The task is to find, among 11 crystals that contain oxygen, one with a maximum zone-centre phonon frequency without LO shift of 642 cm⁻¹ ± 10 cm⁻¹. Candidates are calculated one by one with PBEsol+SOC in the unnamed plane-wave code.

For each candidate, the volume per atom is already known from earlier calculations. The values follow.

| candidate | structure | volume per atom (Å³) |
|---|---|---|
| HfO2 | P4_2/nmc | 10.95 |
| TiO2 | P4_2/nmc | 9.66 |
| ZrO2 | P4_2/nmc | 11.09 |
| HfSiO4 | I4_1/amd | 10.76 |
| In2O | Pn-3m | 21.12 |
| Cu2O | Pn-3m | 12.55 |
| Ag2O | Pn-3m | 17.36 |
| BaZrO3 | cubic perovskite | 14.61 |
| SnO2 | P4_2/nmc | 11.40 |
| Li2O | Pn-3m | 11.81 |
| WO3 | ReO3 type | 13.70 |

The candidates are crystals that contain oxygen. In earlier results for such crystals, a larger volume per atom mostly went with a lower maximum zone-centre phonon frequency without LO shift. This rule guides the search. In2O goes first and gives 315 cm⁻¹. The result is below the target, so a crystal with a smaller volume per atom comes next. This is BaZrO3, with 14.61 Å³. Its result is 502 cm⁻¹. Joining the last two results with a straight line gives a target volume per atom of about 9.74 Å³. Next is TiO2, the closest left at 9.66 Å³. It gives 668 cm⁻¹. A straight line through the last two results reaches the target at a volume per atom near 10.44 Å³. The closest candidate still left is HfSiO4 (10.76 Å³), which gives 1007 cm⁻¹. Against the rule of thumb, HfSiO4 moved the result further from the target. The volume per atom alone does not settle it. The search continues. With the result above the target, the search moved to Cu2O, whose volume per atom is larger at 12.55 Å³, and obtained 651 cm⁻¹. This is the crystal sought. The search took five runs.